Among 13 crystals of space group I4/mmm that contain nitrogen, a crystal with an elastic constant C33 of 471 GPa, within 10 GPa, is sought. Candidates are calculated one after another with MACE-MPA-0, using MACE 0.3.16. The formation energy of each candidate is known from earlier calculations and is listed below.

| candidate | formation energy (eV/atom) |
|---|---|
| Zr5C2N3 | −1.4262 |
| TiNb2N3 | −1.2375 |
| Zr2MoN3 | −1.2541 |
| YIn2BN4 | −0.0446 |
| Zr2HfN3 | −1.7702 |
| HfNb4N5 | −1.1568 |
| TiNb2CN2 | −1.0185 |
| ZrHf2CN2 | −1.5766 |
| Nb2VCN2 | −0.8474 |
| YSc2InN4 | −1.2820 |
| Sc2Al2As3N | −0.7933 |
| Sc2Ga2As3N | −0.6250 |
| Zr3RuN4 | −1.2324 |

The choice of the next candidate is guided by earlier results for crystals of space group I4/mmm that contain nitrogen, in which a higher formation energy is mostly accompanied by a lower elastic constant C33.

1. The first crystal taken up is TiNb2CN2, and its elastic constant C33 is found to be 456 GPa.
2. Since the value falls short of the target, the next candidate should have a lower formation energy. The calculation for HfNb4N5, whose formation energy is −1.1568 eV/atom, gives 474 GPa.

This satisfies the tolerance, so the crystal is the one sought. The search required two runs in total.